### Biaxial strain in the (001) plane needed for the target mean nearest-neighbour distance of Si3GeC2 (Cc)

The task is to find the biaxial strain in the (001) plane giving Si3GeC2 (Cc) a mean nearest-neighbour distance of 2.004 Å, to within 0.003 Å. Runs are done with PBEsol in GPAW. Runs are possible only at -2.4, -1.2, 0, +1.2 and +2.4 %.

At -1.2 %, the first run gives 1.967 Å. The value so far is too low. Since stretching a crystal usually moves its atoms apart, the next run used +1.2 %, which gave 1.995 Å. A straight line through the last two runs reaches the target at about +2.0 %. The nearest available setting, +2.4 %, gives 2.006 Å. The target, 2.004 Å, is met within tolerance. Search complete.